Among 15 crystals that contain tin, which one has an effective hole mass of 2.39 mₑ, within 0.09 mₑ? I find out with revTPSS calculations in VASP, one crystal at a time. For each candidate, the band gap is known from earlier work, and I collect the values in the following table.

| candidate | band gap (eV) |
|---|---|
| SrCaSn2O6 (Fm-3m) | 1.6 |
| TiGe4SnO12 (C2) | 3.2 |
| ZrGe2SnO6 (R3m) | 2.3 |
| TiGe2SnO6 (P4/mmm) | 1.6 |
| SnPb4Te5 (I4/mmm) | 0.5 |
| HfSnO4 (I4_1/a) | 3.1 |
| SnSiO4 (Pmmm) | 1.7 |
| HfSiSn2O8 (Cmmm) | 2.2 |
| Ge2SnO6 (C2/c) | 2.3 |
| ZrTiSn2O6 (P4mm) | 1.0 |
| ZrSnPb2O6 (R3m) | 2.9 |
| Mg2TiSnO6 (P4/mmm) | 1.1 |
| TiSi2SnO8 (Pmmm) | 1.4 |
| Mg4SiSnO8 (P3m1) | 3.0 |
| Sn3As4 (P-43m) | 0.6 |

To pick candidates, I rely on what earlier results show for crystals that contain tin: those with a larger band gap mostly have a larger effective hole mass. I begin the search with TiGe2SnO6 and obtain 1.29 mₑ. Since the value is too low, I move to ZrSnPb2O6, whose band gap is larger at 2.9 eV. The result is 0.85 mₑ. Against the rule of thumb, ZrSnPb2O6 takes me further from the target. The band gap alone does not decide the result, and I go on. Since the value is too low, I move to TiGe4SnO12, whose band gap is larger at 3.2 eV. The result is 2.39 mₑ. So this crystal is the one I wanted, and I stop here.